The task is to find the biaxial strain in the (110) plane at which GaIn3Se4 (I422) has a strain normal to the plane of 0.8 %, to within 0.2 %. The calculations use PBEsol in VASP. Only the following settings are available for runs: -2.4, -1.2, +1.2 and +2.4 %.

We begin at +1.2 % and obtain −0.8 %.

Because a crystal that is stretched in a plane usually gets thinner across it, a result that is too low points toward −1.2 %. Running at −1.2 %, we obtain 0.8 %.

This meets the target: at −1.2 % the value is 0.8 %, after two runs.